### Finding the pressure that gives Nb4P2O (P-6m2) its wanted lattice parameter c

Which pressure gives Nb4P2O (P-6m2) a lattice parameter c of 10.388 Å, within 0.008 Å, is the question here, and calculations with optB88-vdW in SIESTA settle it. Only the settings 0, 2, 4 and 8 GPa enter the calculations, so the answer must come from among them.

Starting at 0 GPa, we find 10.473 Å. The current result is too high, and pressure usually shortens the lattice parameters. The next run therefore uses 4 GPa and yields 10.392 Å. The value now falls within the tolerance, which ends the search after two runs.